We searched 13 crystals of three elements for a density of 6.199 g/cm³ (tolerance 0.300 g/cm³), calculating one candidate after another with PBEsol in VASP 6.6.1.

The candidates with their known mean atomic mass:

| candidate | structure | mean atomic mass (u) |
|---|---|---|
| InAgS2 | Aem2 | 71.70 |
| TiTaSi2 | Pmm2 | 71.25 |
| RbP3C5 | Amm2 | 26.49 |
| NaHgP | P4/nmm | 84.85 |
| B5As2N3 | Imm2 | 24.59 |
| Li2HI | P4/mmm | 35.45 |
| Al4CuRh | P4/mmm | 45.73 |
| AlGa5As6 | R3 | 68.76 |
| DyScTe2 | R-3m | 115.66 |
| NbSi3C4 | P3m1 | 28.15 |
| Ag2AuSb | P-3m1 | 133.62 |
| ZrTi4N5 | R-3m | 35.27 |
| Pd3Bi2Se2 | R-3m | 127.88 |

Earlier results for crystals of three elements suggest that the density is mostly higher where the mean atomic mass is higher, and the search uses this as a guide. We began with Al4CuRh, which gives 4.651 g/cm³. That is too low, so next is a crystal with a higher mean atomic mass: AlGa5As6, at 68.76 u. It gives 5.021 g/cm³. Too low. A higher mean atomic mass should help, so NaHgP (84.85 u) comes next, giving 6.392 g/cm³. This crystal matches the target of 6.199 g/cm³, and the search stops.